We search 13 crystals of space group I-42m for a formation energy of -1.32 eV/atom, within 0.09 eV/atom. Candidates are calculated one by one with PBEsol in VASP.

The mean atomic mass is already known for each candidate.

```
candidate,mean atomic mass (u)
KYTi2O6,32
Ga4SbAs2P,73
TaSbO4F2,51
Al2CuAgS4,44
CaCu2SiTe4,88
NaAlHg2S4,72
In4SnPb3,150
CsAg2PS4,63
Cu3BiO4,58
Au2HgSiTe4,142
Al4CN2O,20
AlGa2InP4,51
Re3P,147
```

For crystals of space group I-42m, earlier results show that a higher mean atomic mass mostly goes with a higher formation energy. This guides the choice.

We start with In4SnPb3, which gives 0.08 eV/atom. That is too high. So we take a crystal with a lower mean atomic mass: CaCu2SiTe4, at 88 u. It gives -0.35 eV/atom. We need to come down, so we choose Al2CuAgS4, whose mean atomic mass is lower, at 44 u. This gives -0.77 eV/atom. The value is too high. Next comes Al4CN2O, whose mean atomic mass is lower, at 20 u. It gives -1.38 eV/atom. This is the crystal we looked for.